## Crystals of space group P2_1/m: screening by mean nearest-neighbour distance

The mean nearest-neighbour distance of 11 crystals of space group P2_1/m is calculated one by one with PBEsol in GPAW until one comes to 2.5599 Å within 0.0200 Å. The mean atomic mass is already known for each candidate:

| candidate | mean atomic mass (u) |
|---|---|
| VNiTe4 | 103.34 |
| CdPbO2 | 87.90 |
| Zr2TiN3 | 45.39 |
| Ni3Te2 | 86.26 |
| Ag2PdSn | 110.22 |
| SiGe3 | 61.49 |
| VBiSe4 | 95.97 |
| MnCo2Pd | 69.81 |
| ZrHfS4 | 66.33 |
| In6Se7 | 95.52 |
| AgBi2S3Cl | 93.92 |

Within crystals of space group P2_1/m, earlier data link a higher mean atomic mass with a larger mean nearest-neighbour distance in most cases. This guides the choice, and the rule is not applied beyond crystals of space group P2_1/m.

A first calculation for MnCo2Pd yields 2.4155 Å. Below target, so a higher mean atomic mass is needed. Ni3Te2, at 86.26 u, gives 2.5031 Å. A linear estimate through the last two points gives a mean atomic mass of about 96.93 u, so VBiSe4, at 95.97 u, is next. It yields 2.3543 Å. VBiSe4 does not follow the rule of thumb, and the mean atomic mass evidently is not all that matters. The search goes on. The next candidate, Ag2PdSn, has a higher mean atomic mass of 110.22 u and gives 2.7915 Å. Drawing a straight line through the last two results gives a mean atomic mass near 102.67 u. VNiTe4, with 103.34 u, is the closest left and gives 2.5599 Å. With this result the crystal meets the target of 2.5599 Å, after five runs in all.